### A wanted minimum direct gap for WO3 (P-42_1m): finding the right biaxial strain in the (001) plane

At which biaxial strain in the (001) plane does the minimum direct gap of WO3 (P-42_1m) come to 0.84 eV, within 0.04 eV? This is found out here by a series of calculations with BLYP, carried out in SIESTA. The structures were not relaxed in these calculations. They had already been relaxed with r2SCAN. Runs are restricted to a fixed set of settings, namely -1.2, 0, +1.2 and +2.4 %.

First, the calculation is run at 0 %, giving 1.10 eV.

This value is too high. From a single run it cannot be told in which direction to go, so a second run is made at +2.4 %. It gives 1.66 eV.

A straight line through the last two runs reaches the target at about -1.1 %. The nearest setting available is -1.2 %, where 0.82 eV is obtained.

The required accuracy has been reached, and the search is finished with three runs.